Finding the strain along [001] under uniaxial stress that gives LaScTa2O8 (Cm) a set transverse strain

Find, with PBEsol in VASP, the strain along [001] under uniaxial stress that gives LaScTa2O8 (Cm) a transverse strain of -0.302 % within 0.030 %. Only the settings -1.5, -0.75, +0.75 and +1.5 % are available for runs.

At -1.5 %: 0.298 %.

A crystal that is stretched in one direction usually shrinks across it. With the value too high, the search moves to -0.75 %, which gives 0.151 %.

A straight line through the last two runs reaches the target near +1.56 %. The nearest available setting, +1.5 %, gives -0.298 %.

This is within the tolerance of the target, so the search ends.